This search runs through 10 crystals of space group P6/mmm one at a time, calculating the density with LDA in the unnamed plane-wave code, until one gives 9.058 g/cm³ within 0.700 g/cm³. Candidates, with their mean atomic mass as already known:

| candidate | mean atomic mass (u) |
|---|---|
| Au | 197.0 |
| Mo | 96.0 |
| YHg2 | 163.4 |
| Pt | 195.1 |
| Ca | 40.1 |
| Mn | 54.9 |
| TlPt | 199.7 |
| Be | 9.0 |
| CrB2 | 24.5 |
| Cu | 63.5 |

Previous results on crystals of space group P6/mmm indicate that the density is mostly higher when the mean atomic mass is higher. This trend directs the search.

Run 1: Au, with a density of 19.340 g/cm³. Too high. A crystal with a lower mean atomic mass is chosen, Cu (63.5 u), and gives 9.525 g/cm³. With this result inside the tolerance, the crystal is identified and the search is complete after two runs.